The task in this entry is to find, among 12 crystals of space group P-6m2, one whose bulk modulus is 94.2 GPa within 9.0 GPa. Each candidate is calculated separately with MACE-MPA-0 in MACE.

I list the volume per atom of each candidate as found in earlier calculations.

| candidate | volume per atom (Å³) |
|---|---|
| Sc2Zr2GaIn | 21.53 |
| AlGaMo4C2 | 13.26 |
| Li2SnPbO4 | 14.56 |
| InAg6Sn | 19.25 |
| CsCa4AsO3 | 26.19 |
| Sc2GaN3 | 12.78 |
| Al2CuAgO4 | 10.92 |
| TaNb4N5 | 10.91 |
| Co6RuW | 11.57 |
| Al2Ni7Si2 | 12.04 |
| In2Ni3Pd | 16.68 |
| CoRu2W | 13.77 |

Among crystals of space group P-6m2, a larger volume per atom has mostly gone with a lower bulk modulus in earlier results. I let this guide which candidate to try.

For InAg6Sn, the first candidate, the result is 63.9 GPa. That is too low, so I turn to a crystal with a smaller volume per atom: In2Ni3Pd, whose volume per atom is 16.68 Å³. It gives 99.1 GPa. With this result the crystal matches the target, and I stop.